This study seeks the biaxial strain in the (100) plane that brings the minimum direct gap of MoSeS (Cm) to 1.293 eV, within 0.008 eV, by means of LAK calculations with VASP. The crystal structures entering these calculations had been optimized with PBE+D3(BJ). In the present work, only the settings -3.6, -2.4, -1.2 and 0 % were accessible to calculation.

A first calculation is made at 0 %, giving 1.325 eV.

A result that is too high at the outermost setting leaves only one direction open. The subsequent run therefore used −1.2 %, for which the value was 1.287 eV.

The target is thus met at −1.2 %, where the value is 1.287 eV. In total, two runs were needed.

An interpolation between the calculated points places exactly 1.293 eV at about −1.01 %.